# Selecting among crystals that contain titanium by their densities of states near the Fermi level

Using Elk 10.4.9 at the PBE level, I search 9 crystals that contain titanium for a density of states near the Fermi level of 0.137 states/eV per atom, with a tolerance of 0.030 states/eV per atom, calculating one candidate at a time. All structures were relaxed with PBEsol prior to the calculations reported here. Below, the candidates are listed with their mean atomic mass, which is already known.

| candidate | structure | mean atomic mass (u) |
|---|---|---|
| ZrTi2C3 | P-3m1 | 37.17 |
| HfTiB2 | Pmc2_1 | 61.99 |
| TiWC | P3m1 | 81.24 |
| Ti3TaSi3Ge | Pmm2 | 60.18 |
| TiRh3 | Cu3Au type | 89.15 |
| Ti2W3 | I4/mmm | 129.45 |
| ZrTiVN | P-6m2 | 51.01 |
| TiRu2Mo | P4/mmm | 86.49 |
| TiNb2N3 | P-3m1 | 45.95 |

Among crystals that contain titanium, a higher mean atomic mass has mostly gone with a higher density of states near the Fermi level in earlier results, and I rely on this to choose among the candidates.

Ti2W3 is calculated first and gives 1.173 states/eV per atom. Since the value is too high, the next candidate should have a lower mean atomic mass. I take TiNb2N3 (45.95 u), which yields 0.428 states/eV per atom. The result exceeds the target. I therefore choose ZrTi2C3, whose mean atomic mass is lower at 37.17 u, and obtain 0.150 states/eV per atom. The value agrees with 0.137 states/eV per atom within the tolerance, so this crystal is the answer to the search.